Which of 9 sheets that contain chlorine has an electron affinity of 6.127 eV, within 0.060 eV? The electron affinity is calculated for one candidate at a time with rVV10 in VASP.

Candidates and their band gap, from prior calculations:

```
candidate           form  band gap (eV)
CoCl2           3 layers           0.49
TiGaCl6         2 layers           0.30
Sc2CCl2         3 layers           0.85
MnNiBr2Cl2      2 layers           0.18
FeCl3           2 layers           0.33
CdNiCl4     single layer           1.40
CaCl2O4         2 layers           2.44
MnZnCl4         2 layers           1.67
MnCl3           2 layers           0.37
```

Among sheets that contain chlorine, a larger band gap mostly goes with a smaller electron affinity, according to earlier results. The search uses this.

1. For MnZnCl4, the first candidate, the electron affinity comes out as 4.748 eV.
2. The result falls short of the target. Next is a crystal with a smaller band gap, Sc2CCl2 (0.85 eV), which gives 5.230 eV.
3. Too low. The next choice is FeCl3, whose band gap is smaller at 0.33 eV. It yields 6.938 eV.
4. Linear estimate: band gap about 0.58 eV. Nearest remaining candidate: CoCl2, at 0.49 eV. Result: 6.133 eV.

It matches the target of 6.127 eV. Search complete after four runs.